At which strain along [1-100] under uniaxial stress does the transverse strain of Pd2Si (P-62m) come to -0.5 %, to within 0.1 %? This is answered here by PET-MAD-S 1.6 calculations using UPET. Only the settings -2.4, -1.2, +1.2 and +2.4 % can be used for runs.

At -2.4 %, a value of 1.1 % is obtained.
The current value being too high, the next setting is taken on the side indicated by the fact that a crystal that is stretched in one direction usually shrinks across it. At +1.2 %, -0.5 % is found.
The target of -0.5 % is thus reached within the tolerance, and the search ends here.